Searching crystals that contain oxygen for a target density

This memo tracks a search through 11 crystals that contain oxygen for a density of 6.467 g/cm³, within 0.200 g/cm³. Each candidate is run separately with PBE in CP2K 2026.2.

The table gives the mean atomic mass of each candidate, which is known in advance.

```
candidate,structure,mean atomic mass (u)
Ba2IrBiO6,Fm-3m,77
Ca2ZrTiO6,I4/m,32
KTiSeO,Pmm2,45
HfIrRu2O8,C2/m,58
SrZr2PbO6,I-42m,57
YScTaNbO8,P2,45
SrSn2PbO6,P4/mmm,63
NaTiO2,R-3m,26
ZrHf3O8,P-4m2,63
SnO2,I4_1/amd,50
La2Ta2O9,C2/m,60
```

For crystals that contain oxygen, earlier results point to a trend: the mean atomic mass and the density mostly rise together. So a higher mean atomic mass suggests a higher density, and we pick accordingly.

For the first candidate, La2Ta2O9, the density is 6.688 g/cm³. That is too high, so we move to a crystal with a lower mean atomic mass: HfIrRu2O8, at 58 u. It gives 8.599 g/cm³. The result for HfIrRu2O8 goes the opposite way from what the rule of thumb suggests. Clearly more than mean atomic mass is at play here. We keep going. Since the value is too high, we try KTiSeO, which has a lower mean atomic mass of 45 u. Result: 3.101 g/cm³. From the last two runs, a linear estimate suggests a mean atomic mass near 53 u. SnO2 is closest among the rest at 50 u, and it comes out at 5.765 g/cm³. That is too low, so we move to a crystal with a higher mean atomic mass: SrZr2PbO6, at 57 u. It gives 6.566 g/cm³. The search is done, since this crystal is the match. Total: five runs.